Question: which of 11 crystals of three elements reaches a minimum direct gap of 1.874 eV, within 0.060 eV? I compute candidates one by one using LDA in VASP. I used structures that had already been relaxed with rVV10.

Known values of the mean atomic mass for the candidates:

| candidate | mean atomic mass (u) |
|---|---|
| Ge2Sb2Te5 (P-3m1) | 114 |
| ZrSn3Se8 (P-3m1) | 90 |
| H9C11O (P-1) | 7 |
| W4TeS7 (P3m1) | 91 |
| WMoTe4 (Pmma) | 132 |
| SnPbBr4 (P4/nmm) | 108 |
| Sc2CCl2 (P-3m1) | 35 |
| Zr3Se2S4 (P-3m1) | 62 |
| CdSnO2 (Cmc2_1) | 66 |
| PbSeO3 (P2_1/m) | 67 |
| Bi2TeSe2 (R-3m) | 141 |

I rely on a trend from earlier results for crystals of three elements: those whose mean atomic mass is higher mostly have a minimum direct gap that is smaller. Starting with CdSnO2, I obtain 1.199 eV. The result is below the target. Next is Sc2CCl2, whose mean atomic mass is lower at 35 u. It gives 1.027 eV. Against the rule of thumb, Sc2CCl2 moved the value away from the target. The mean atomic mass does not decide everything. Since the value falls short, I move to a lower mean atomic mass and choose H9C11O (7 u). The result is 1.912 eV. This crystal meets the target, which ends the search after three runs.